Target: a volume per atom of 14.74 Å³ for Si3C (R3m), within 0.09 Å³. Calculations with PBE in CP2K search over pressure. Runs can be made at 0, 5, 10 and 15 GPa and at no other settings.

The search starts at 5 GPa and gets 13.96 Å³. It is known that pressure lowers the volume per atom. With the current value too low, the next setting is 0 GPa, giving 14.79 Å³. That meets the target of 14.74 Å³ within tolerance. The search stops here, after two runs.